**Progress on adjusting thickness of a film with (110) faces to bring the electron affinity of K2PtCl6 (Fm-3m) to a target value**

The question for K2PtCl6 (Fm-3m) is at which thickness of a film with (110) faces its electron affinity reaches 4.748 eV, within 0.030 eV. We answer it with BLYP calculations in SIESTA. The crystal structures were relaxed beforehand with PBEsol, a different method from the one used for these values. The available settings are 3.4, 6.9, 10.3 and 13.7 Å, and any answer must come from this list.

A first run at 10.3 Å yields 4.694 eV. The result falls short of the target, but one run alone cannot show which way to move. We therefore ran 13.7 Å, which gives 4.765 eV. That result falls inside the tolerance, and the search ends after two runs.